Target: a band gap of 4.422 eV, within 0.200 eV. The candidates are 10 crystals of space group C2. We run r2SCAN calculations in VASP, one crystal after another. Before these calculations, all structures had been relaxed with PBEsol. The mean atomic mass is already known for every candidate. It is listed below.

```
candidate    mean atomic mass (u)
KCrSb2S7                    50.82
Ta2Si3Ge                    86.46
LuSc5Ta2O14                 44.80
Pb3P2O8                     62.43
HfSiGeSnO8                  43.83
Pb2TeS                     143.51
Si4GeSnO12                  27.54
LiIn5Te8                   114.42
Te2Se                      111.39
Al2In2Se5S                  71.05
```

For crystals of space group C2, earlier results link mean atomic mass and band gap. As the mean atomic mass rises, the band gap usually falls. The choice follows that link.

1. For Pb2TeS, the first candidate, we get 0.598 eV.
2. Too low. We move to a lower mean atomic mass and try Pb3P2O8 (62.43 u). The result is 4.194 eV.
3. The last two results suggest, by a straight line, a mean atomic mass of about 57.29 u. Among those left, KCrSb2S7 is nearest with 50.82 u. It yields 1.190 eV.
4. With KCrSb2S7, the value moved away from the target. This shows that the mean atomic mass is only a rough guide. Since the value is too low, we look for a lower mean atomic mass. Si4GeSnO12 has 27.54 u. It gives 4.362 eV.

This crystal meets the target of 4.422 eV within the tolerance. We stop here, after four runs.